Calculations with CHGNet 0.3.0 in the chgnet package are used to find a suitable share of Sn replaced by Ge for Sn (diamond). The target is a mean nearest-neighbour distance of 2.559 Å. The tolerance is 0.020 Å. The available settings are limited to 0, 12.5, 62.5, 87.5 and 100 %.

The first run is at 12.5 %. It gives 2.774 Å. The result lies above the target. The direction of change is not yet known. The next run, at 62.5 %, gives 2.571 Å. The result is close enough to the target. The search finishes after two runs.